Consider AlHO2 (Pa-3). Calculations with r2SCAN in VASP 6.6.1 are used to find the strain along [001] under uniaxial stress at which its volume per atom equals 6.743 Å³, to within 0.005 Å³. Runs are available only at 0, +0.8, +1.6 and +2.4 %, and no intermediate settings may be used.

Starting at 0 %, we find 6.708 Å³. At this stage the value is too low. It is known that stretching a crystal usually gives it more volume, and so the setting +0.8 % should bring the value closer to the target. The run gives 6.742 Å³. Since this is close enough to the target of 6.743 Å³, no further runs are needed.